### Screening crystals that contain calcium for a chosen formation energy

Which of 8 crystals that contain calcium has a formation energy of -1.86 eV/atom, within 0.06 eV/atom? The formation energy is calculated with HSE06 in the unnamed plane-wave code, one candidate at a time.

Earlier calculations give the mean nearest-neighbour distance of each candidate:

```
candidate	structure	mean nearest-neighbour distance (Å)
Ca2Ti2S5O	Fmm2	2.32
CaTiO3	I4/mcm	2.04
Ca2Ti2SO5	Fmm2	1.97
Ba2CaTi4PbO12	Fmm2	2.01
CaZrAl2O6	R32	1.93
Ca2C	antifluorite	2.72
CaTiS3	I4/mcm	2.49
Ca2Ti2S3O3	Fmm2	2.11
```

The choice is guided by earlier results for crystals that contain calcium: where the mean nearest-neighbour distance is larger, the formation energy is mostly higher as well. For CaZrAl2O6, the first candidate, the formation energy is -3.17 eV/atom. Too low. Moving to a larger mean nearest-neighbour distance, the next candidate is Ca2Ti2S5O (2.32 Å), which yields -1.86 eV/atom. This crystal is the one looked for, found after two runs.